## Ga2TeSe (P-6m2): setting the volume per atom by strain along [11-20] under uniaxial stress

We want to know at what strain along [11-20] under uniaxial stress the volume per atom of Ga2TeSe (P-6m2) comes to 27.12 Å³, give or take 0.03 Å³. To find out, we run PBE+D3(BJ) in GPAW 26.7.0. The settings we are able to run are -2, -1, 0, +1 and +2 %, and no others.

We start at 0 % and get 27.28 Å³.

The result so far is too high. Since stretching a crystal usually gives it more volume, the next run uses -2 %, which gives 26.97 Å³.

The linear estimate from the last two runs is about -1.0 %. At -1 %, the nearest available setting, we get 27.13 Å³.

The result lies within the tolerance, which completes the search.